Which of 13 crystals of three elements has an effective hole mass of 0.69 mₑ within 0.09 mₑ is determined by LDA calculations in VASP, one candidate at a time. The table lists the minimum direct gap of the candidates, taken from earlier calculations.

| candidate | structure | minimum direct gap (eV) |
|---|---|---|
| Mg4GeBr4 | P-43m | 0.607 |
| GaInSe2 | P-3m1 | 0.358 |
| Al2SeS | R3m | 2.311 |
| Mg5CdTe6 | C2 | 1.132 |
| Zn4Te3Se | P-43m | 1.040 |
| La2Si3O9 | P6_3/m | 4.556 |
| Si2GeN4 | P2_1/m | 3.937 |
| HgSnS3 | R-3 | 0.579 |
| Ag3AuS2 | R32 | 1.450 |
| SiGeO4 | P2_1 | 4.157 |
| Zn5HgS6 | P3m1 | 0.894 |
| Sc3In2N5 | Immm | 0.969 |
| HfSiO4 | I4_1/amd | 5.810 |

For crystals of three elements, earlier results show minimum direct gaps and effective hole masses rising together in most cases, and the choice of candidates follows this.

1. We start with GaInSe2, which gives 0.12 mₑ.
2. The value is below the target. A candidate with a larger minimum direct gap, Ag3AuS2 at 1.450 eV, gives 0.75 mₑ.

This is within tolerance of the target, 0.69 mₑ, so this crystal is the one sought. The search took two runs.